Finding a crystal with a chosen electron affinity among films that contain hafnium

I want to find, among 10 films that contain hafnium, one with an electron affinity of 4.383 eV, within 0.100 eV. I compute the candidates one after another with HSE06 in VASP. The crystal structures were relaxed beforehand with r2SCAN. Known values of the band gap, from earlier calculations, for each candidate:

```
candidate,crystal structure,film,band gap (eV)
HfNbO4(100),P-42_1m,9.6 Å,0.991
HfGeN2O(010),Cc,12.3 Å,2.982
Y2HfO5(001),Cmcm,16.1 Å,4.211
HfNiGe(110),half-Heusler,12.3 Å,0.377
Hf2InPt2Sb(110),I-42d,4.5 Å,0.303
HfTiS4(010),Cmmm,16.8 Å,0.958
HfTiO4(010),P2_12_12,5.1 Å,4.537
HfSiO4(100),P-42_1m,9.0 Å,6.380
HfTiSe4(010),P2_1/m,7.7 Å,1.582
Zr2HfS6(11-20),P-3m1,7.0 Å,1.903
```

In earlier results for films that contain hafnium, the ones with a larger band gap have mostly shown a smaller electron affinity. This guides which candidate I try next.

I start with HfTiS4(010). Its electron affinity comes out as 5.691 eV. The value is above the target. I move to HfGeN2O(010), whose band gap is larger (2.982 eV), and obtain 2.585 eV. I estimate with a straight line through the last two results that the target lies at a band gap of about 1.810 eV. The nearest remaining candidate, Zr2HfS6(11-20) (1.903 eV), gives 4.436 eV. The result is close enough to 4.383 eV, so this crystal is my answer.